The question is which thickness of a film with (11-20) faces brings the minimum direct gap of MgCd3Te4 (R3m) to 1.60 eV, within 0.04 eV. Calculations with LDA in SIESTA 5.4.2 answer it. Geometry relaxation was done separately, with PBEsol. The available settings are limited to 4.6, 6.9, 9.2 and 11.5 Å.

Run 1 at 9.2 Å yields 1.75 eV. Above target, direction not yet known. A second run at 6.9 Å yields 1.81 eV.

The value moved away from the target, so the next run is on the other side, at 11.5 Å. It gives 1.59 eV. The target was 1.60 eV. This result is within tolerance, and the search stops here.

The table gives every run in chronological order.

| thickness (Å) | minimum direct gap (eV) |
|---|---|
| 9.2 | 1.75 |
| 6.9 | 1.81 |
| 11.5 | 1.59 |